Aim: find the biaxial strain in the (010) plane at which the mean nearest-neighbour distance of TaNb3Bi2As2 (Cm) reaches 2.6471 Å, within 0.0010 Å. Calculations with PBEsol in VASP answer this. The choice of setting is limited to -4.5, -3, -1.5 and 0 %.

First run at −4.5 %. Result: 2.6297 Å. The value is too low. We know that stretching a crystal usually moves its atoms apart. So we move to −3 %. The result is 2.6381 Å.

The last two runs define a straight line. It meets the target near −1.4 %. The closest setting is −1.5 %, which gives 2.6474 Å. The target 2.6471 Å is met within the tolerance. The search ends here.